The maximum zone-centre phonon frequency without LO shift of Be4CdTe5 (I-4m2) as a function of strain along [001] under uniaxial stress

We want to find the strain along [001] under uniaxial stress at which Be4CdTe5 (I-4m2) has a maximum zone-centre phonon frequency without LO shift of 637.68 cm⁻¹, to within 0.40 cm⁻¹. The calculations use GFN1-xTB in tblite 0.8.0. Keep in mind that the runs are limited to -1.6, -0.8, 0, +0.8 and +1.6 %.

The first run, at 0 %, gives 635.26 cm⁻¹.

The value is too low, and one run alone does not show the direction, so we add a run at +0.8 %. Result: 632.96 cm⁻¹.

A linear estimate from the last two points puts the target near −0.84 %, so we run at −0.8 %, the closest setting, and get 637.43 cm⁻¹.

This lands close enough to 637.68 cm⁻¹, and we stop.

Putting it all together, the runs appear below in the sequence they were carried out.

| strain (%) | max. phonon at Γ, no LO shift (cm⁻¹) |
|---|---|
| 0 | 635.26 |
| 0.8 | 632.96 |
| −0.8 | 637.43 |